This section reports on a search among 12 crystals that contain aluminium for one with a mean nearest-neighbour distance of 2.6936 Å, with a tolerance of 0.0300 Å. Each candidate is calculated in turn with r2SCAN in VASP.

The table below gives the known mean atomic mass for every candidate.

```
candidate    structure  mean atomic mass (u)
Al4InAs4N          R3m                    54
AlGa2InSb3P         P1                    85
Y3Al4N7           C2/m                    34
Sr4Al3InSn4       P3m1                    85
AlAgRhRu         F-43m                    85
GaAlSb2          P-4m2                    85
AlGa3As3P           Cm                    61
AlGa2InAs4       P-42m                    73
LuYAl2O6           R32                    41
Y3AlN            Pm-3m                    62
AlGa2InSb4       P-42m                    96
AlIn3As3N         P3m1                    76
```

For crystals that contain aluminium, a higher mean atomic mass has mostly been accompanied by a larger mean nearest-neighbour distance in earlier results. This relation is used to direct the search. The first candidate is AlGa2InSb3P, whose mean nearest-neighbour distance comes out as 2.5465 Å. The result lies below the target. Accordingly, AlGa2InSb4 was selected, whose mean atomic mass of 96 u is higher. Its calculation yielded 2.6922 Å. This identifies the crystal sought, and no further candidates need to be examined.